**Exercise: screening crystals that contain molybdenum by volume per atom**

Among 11 crystals that contain molybdenum, one with a volume per atom of 15.4 Å³, within 0.2 Å³, is to be found. Candidates are calculated one by one with PBEsol in VASP.

We already know the mean atomic mass of all candidates:

```
candidate	mean atomic mass (u)
NiWMo (P3m1)	112.83
Cr2Mo2CN3 (P3m1)	43.74
Ni4WMo3Se16 (C2)	82.08
TaNbMoP3 (P-6)	77.12
Hf2Mo3C5 (R-3m)	70.49
HfMo2O8 (C2/c)	45.31
FeCoPtMo (P4/mmm)	101.45
Co2Ru3Mo3 (R32)	88.62
CuMo (R-3m)	79.75
WMo (P3m1)	139.90
Ti2IrMo (Heusler)	95.98
```

Earlier calculations on crystals that contain molybdenum show that the volume per atom mostly increases with the mean atomic mass. This rule, which we apply only to crystals that contain molybdenum, guides the choice.

1. For the first candidate, Ni4WMo3Se16, we obtain a volume per atom of 18.4 Å³.
2. We are above the target, so we move to Cr2Mo2CN3, with a lower mean atomic mass of 43.74 u. Its result is 9.0 Å³.
3. Drawing a straight line through the last two points, we expect the target near a mean atomic mass of 69.84 u. The closest remaining candidate is Hf2Mo3C5, at 70.49 u, which yields 10.9 Å³.
4. The value falls short, which points to a crystal with a higher mean atomic mass. For CuMo (mean atomic mass 79.75 u) the calculation yields 13.7 Å³.

After four runs, the search ends without finding the crystal. The rule we followed and the values already computed point to a mean atomic mass somewhere between 79.75 u and 82.08 u. None of the remaining candidates lies in that window. Of all the results, that of CuMo came closest, at 13.7 Å³.